We determine the biaxial strain in the (0001) plane at which the maximum zone-centre phonon frequency without LO shift of SiP2O7 (P6_3/m) reaches 1258.41 cm⁻¹ to within 0.70 cm⁻¹, using PBEsol calculations in VASP 6.6.1. No settings other than -1.5, 0, +1.5 and +3 % were included in the calculations.

The search begins at 0 %, where the value is 1260.06 cm⁻¹. The value so far is above the target. To establish the direction of change, a second run is made at -1.5 %, returning 1262.85 cm⁻¹. A linear estimate from the two latest runs gives approximately +0.9 %. Running at the nearest available setting, +1.5 %, yields 1256.50 cm⁻¹. No admissible setting is found: 0 % and +1.5 % are neighbouring settings whose results bracket 1258.41 cm⁻¹, but neither lies within the tolerance. The nearest result, 1260.06 cm⁻¹, is obtained with 0 %, and a straight line between the two results reaches the target at about +0.7 %.

The table below collects every run reported here, in the sequence in which it was performed.

```
strain (%),"max. phonon at Γ, no LO shift (cm⁻¹)"
0,1260.06
-1.5,1262.85
1.5,1256.50
```